Crystals of space group Pm-3m that contain selenium screened by minimum direct gap

The aim was to find which of 9 crystals of space group Pm-3m that contain selenium had a minimum direct gap of 1.491 eV, within 0.030 eV. The minimum direct gap was calculated for one candidate at a time with PBEsol in GPAW 26.7.0.

The table below lists the formation energy of the candidates, taken from earlier calculations.

```
candidate  formation energy (eV/atom)
Ba4TeSe3                       −1.947
Ca3GeSe4                       −1.558
Ca4Te3Se                       −1.712
Sr3GeSe4                       −1.536
Sr4Te3Se                       −1.786
Ba4Se3O                        −1.973
Sr4SeS3                        −2.158
Ba4Se3S                        −2.057
Ba3GeSe4                       −1.445
```

For crystals of space group Pm-3m that contain selenium, earlier results indicated that the minimum direct gap is mostly smaller where the formation energy is higher. This was used to pick candidates. Ba4TeSe3 was taken as the first candidate. Its minimum direct gap was 1.649 eV. This was too high, so a crystal with a higher formation energy came next: Sr4Te3Se, with a formation energy of −1.786 eV/atom. It gave 1.679 eV. Sr4Te3Se did not follow the rule of thumb, and its result lay further from the target. The formation energy was thus not all that counted, and the search went on. Since the value was too high, Ca4Te3Se was calculated next, as its formation energy of −1.712 eV/atom was higher. The result was 1.476 eV. This crystal satisfied the target within the tolerance, and no further candidates were checked.